The question is which of 9 crystals that contain germanium has a minimum direct gap of 2.13 eV, to within 0.06 eV. To answer it, we calculate the minimum direct gap candidate by candidate, using optB86b-vdW in VASP. From earlier calculations we already know the mean nearest-neighbour distance of each candidate. Here they are:

```
candidate         structure  mean nearest-neighbour distance (Å)
MgGeAs2               I-42d                                 2.51
Si2Ge                  C2/m                                 2.38
Ge2TeS                  R3m                                 2.73
SiGe                   Imm2                                 2.39
ZrGeO4                P-4m2                                 1.96
Zr2SiGeO8              Cmm2                                 1.89
TiGeO3     cubic perovskite                                 2.09
Ba2HfGeO6            P4/mmm                                 2.15
Li2GeN2              I4/mmm                                 1.85
```

To choose well, we use what earlier results show for crystals that contain germanium, namely that a larger mean nearest-neighbour distance mostly comes with a smaller minimum direct gap.

We begin with Zr2SiGeO8, and the result is 2.47 eV.

That is too high, so next we try a crystal with a larger mean nearest-neighbour distance: TiGeO3, whose mean nearest-neighbour distance is 2.09 Å. It gives 2.18 eV.

This is close enough to 2.13 eV: TiGeO3 gives 2.18 eV. In total, we made two runs.